The question is which of 9 crystals of space group R3m has a density of states at the Fermi level of 0.235 states/eV per atom, within 0.008 states/eV per atom. I calculate the density of states at the Fermi level with r2SCAN in the unnamed plane-wave code, one candidate at a time.

Earlier calculations give the volume per atom for each candidate, as follows.

| candidate | volume per atom (Å³) |
|---|---|
| GaInAsN | 18.95 |
| Al4SnC2 | 15.37 |
| In2SbP | 30.32 |
| In2PN | 20.39 |
| Al4SiC2 | 13.79 |
| Al2GaBSbAs5 | 22.81 |
| GeSn2C | 22.12 |
| GaInSbAs | 28.93 |
| Al4GeC2 | 14.34 |

Earlier results for crystals of space group R3m show that those with a larger volume per atom mostly have a lower density of states at the Fermi level. This relation guides the choice among the candidates. I began with GaInAsN. Its density of states at the Fermi level comes out as 0.081 states/eV per atom. The value lies below the target, which points to a smaller volume per atom. The next candidate is Al4SiC2, with 13.79 Å³, and it yields 0.399 states/eV per atom. The straight line through the last two results meets the target near a volume per atom of 16.45 Å³, so I ran Al4SnC2, whose volume per atom of 15.37 Å³ is the closest left. It gives 0.205 states/eV per atom. Linear estimate from the last two results: a volume per atom of about 15.13 Å³. Nearest remaining candidate: Al4GeC2, with 14.34 Å³. Result: 0.235 states/eV per atom. This is the crystal I was looking for, so the search ends here.